**The strain normal to the plane of ZrHfTiSiO8 (P2) as a function of biaxial strain in the (100) plane**

Calculations with PBEsol in GPAW are used to find the biaxial strain in the (100) plane at which the strain normal to the plane of ZrHfTiSiO8 (P2) comes to 2.4 %, to within 0.2 %. Calculations are available only at -2, -1, +1 and +2 %.

Initially, a run is made at +2 %. It returns −2.3 %. A crystal that is stretched in a plane usually gets thinner across it, as is known. As the value so far is too low, the search continues with −1 %, which produces 1.2 %.

On a linear estimate from the last two points, the target would be met at about −2.0 %. A run at −2 %, the nearest setting available, gives 2.3 %. This lies within the tolerance, and no further runs are required.